# Work function among sheets that contain vanadium

Among 15 sheets that contain vanadium, which one has a work function of 6.218 eV, within 0.040 eV? Calculations with rev-vdW-DF2 in VASP check one candidate at a time. We already have the mean nearest-neighbour distance of each candidate from earlier calculations. They are listed below.

| candidate | form | mean nearest-neighbour distance (Å) |
|---|---|---|
| VCl3 | 2 layers | 2.368 |
| VFeBr6 | single layer | 2.514 |
| HfVTe4 | single layer | 2.773 |
| VWMoS6 | single layer | 2.379 |
| VS2 | 3 layers | 2.350 |
| VBr3 | 2 layers | 2.528 |
| VTe2 | parallel, Te over a hollow | 2.703 |
| VTeSe | 2 layers | 2.561 |
| VGe2As | single layer | 2.493 |
| VClO | 2 layers | 2.083 |
| VMoTe4 | 2 layers | 2.688 |
| VMoS4 | single layer | 2.362 |
| VSnSe4 | 2 layers | 2.522 |
| VWS4 | 2 layers | 2.365 |
| VSbS4 | single layer | 2.407 |

Earlier results for sheets that contain vanadium show that a larger mean nearest-neighbour distance mostly goes with a smaller work function. We use this to choose.

Start with VSnSe4. The result is 5.644 eV. The value is too low. A smaller mean nearest-neighbour distance should help, so we try VMoS4 (2.362 Å). It gives 6.149 eV. Draw a straight line through the last two results. It meets the target at a mean nearest-neighbour distance of about 2.340 Å. So we try VS2, whose mean nearest-neighbour distance is 2.350 Å. It gives 6.191 eV. So this is the crystal we wanted. It meets 6.218 eV.